I am looking for the biaxial strain in the (001) plane at which the minimum optical phonon frequency of BeO (P4_2/mnm) comes to 181 cm⁻¹ (within 1 cm⁻¹), using PBEsol in the unnamed plane-wave code. My runs are restricted to -2, -1, 0, +1 and +2 %.

My first calculation was at +2 %. The result is 190 cm⁻¹.

Since the first value, taken at one end of the available settings, was too high, the remaining candidates all lie on a single side. Next comes 0 %, and it gives 180 cm⁻¹. Since this is within the tolerance, no further runs were needed.